Using Quantum ESPRESSO 7.5 and PBEsol, we look for the pressure at which the calculated volume per atom of WO3 (P6/mmm) equals 13.842 Å³, allowing a deviation of 0.070 Å³. Only 0, 5, 10, 15 and 20 GPa are available as settings for the runs, and any answer must be chosen from among them.

Our first run is at 5 GPa, and it comes out at 14.528 Å³. Since the value is too high and pressure lowers the volume per atom, there is no need to test settings on the other side. The next run, at 10 GPa, produces 14.182 Å³. Fitting a straight line through the last two runs, we expect the target at about 14.9 GPa, so the next run is at 15 GPa, the nearest possible setting. It gives 13.866 Å³. This meets the target of 13.842 Å³ within the tolerance, and the search is complete.